The aim was to find the biaxial strain in the (0001) plane at which the volume per atom of GaGe2SbTe5 (P3m1) reached 27.242 Å³, within 0.050 Å³. This was answered with LDA calculations in SIESTA 5.4.2. No runs were possible between or beyond the listed settings, which were -1.5, 0, +1.5 and +3 %.

At 0 %, the first run gave 26.949 Å³.

So far the value had been too low. It is known that stretching a crystal usually gives it more volume. On that basis +1.5 % was chosen next, and it gave 27.254 Å³. The result fell within the tolerance, and no further runs were needed.